To find the biaxial strain in the (0001) plane at which GaN (wurtzite) attains a mean nearest-neighbour distance of 1.9421 Å, within 0.0020 Å, we performed a series of PET-OMat-S calculations with UPET. Since runs are possible only at -2, -1, 0, +1 and +2 %, the answer is restricted to these values.

Starting at 0 %, we obtain 1.9672 Å. It is known that stretching a crystal usually moves its atoms apart. As the current result was too high, this pointed to −1 % as the next setting, and the run there gave 1.9544 Å. Drawing a straight line through the last two points suggests that the target is reached at roughly −2.0 %. At the nearest available setting, −2 %, the calculation yields 1.9423 Å. This is close enough to the target of 1.9421 Å to fall within the tolerance, which ended the search.

The following table reports each of these runs in turn, following the order in which they were performed.

| strain (%) | mean nearest-neighbour distance (Å) |
|---|---|
| 0 | 1.9672 |
| −1 | 1.9544 |
| −2 | 1.9423 |